Which pressure brings the lattice parameter c of NiCu (R-3m) to 12.4031 Å, within 0.0060 Å? PBE calculations in SIESTA are made at several settings to find out. The available settings are limited to 0, 1.5, 3 and 4.5 GPa.

At 3 GPa, the first result is 12.3274 Å.

So far the value was too low. The next setting, 0 GPa, lies on the side indicated by the fact that pressure usually shortens the lattice parameters. Its result was 12.4013 Å.

This meets the target of 12.4031 Å within the tolerance, and the search stops after two runs.